Determination of the pressure that yields a prescribed minimum direct gap in K2Zn3TeN2 (P6/mmm)

For K2Zn3TeN2 (P6/mmm), the pressure giving a minimum direct gap of 0.95 eV within 0.01 eV is searched for, using PBE as implemented in GPAW. The geometries used here had been obtained beforehand by relaxation with LDA. The settings considered here are restricted to 0, 0.5, 1 and 1.5 GPa.

An initial run is made at 0.5 GPa and results in 0.99 eV. This value is too high, and a single run does not show in which direction to proceed, so a second run is made at 1.5 GPa. It gives 1.05 eV. A straight line through the last two runs reaches the target at about −0.17 GPa. The nearest available setting, 0 GPa, gives 0.96 eV. The result is therefore sufficiently close to the target of 0.95 eV, and no further runs were needed.